The aim is to find the biaxial strain in the (001) plane at which Co3NiSi8 (Pmmm) has a volume per atom of 12.70 Å³, within 0.02 Å³. The runs use PBEsol in VASP 6.6.1. Runs can be made at 0, +1, +2 and +3 % only.

A first calculation at 0 % yields 12.57 Å³.

The last result was too low. In general, stretching a crystal usually gives it more volume. This led to +1 % as the next setting, with a result of 12.71 Å³. This is within the tolerance, and the search ended.